Calculations with PBE, run in VASP 6.6.1, are used to find the biaxial strain in the (001) plane that brings the density of TbNi4Si (Cmmm) to 8.606 g/cm³, allowing 0.010 g/cm³ either way. The choice is limited, as the calculations can be carried out only at -1, -0.5, 0, +0.5 and +1 %.

We begin at +1 %, which yields 8.420 g/cm³. Because stretching a crystal usually lowers its density, a value that is too low points towards +0.5 %. Running that setting yields 8.474 g/cm³. Drawing a straight line through the two most recent results puts the target near -0.72 %. We run at -0.5 %, the closest setting on offer, and get 8.583 g/cm³. The change was in the right direction, though too small. Pushing on to -1 % gives 8.638 g/cm³. Neither -1 % nor -0.5 % will do, although the target of 8.606 g/cm³ sits between their results. These are neighbouring settings, so nothing in between is available. The best that can be offered is -0.5 %, at 8.583 g/cm³, while a linear estimate places the ideal setting near -0.71 %.

The table that follows brings together every run mentioned so far, in the order in which it was made.

| strain (%) | density (g/cm³) |
|---|---|
| 1 | 8.420 |
| 0.5 | 8.474 |
| -0.5 | 8.583 |
| -1 | 8.638 |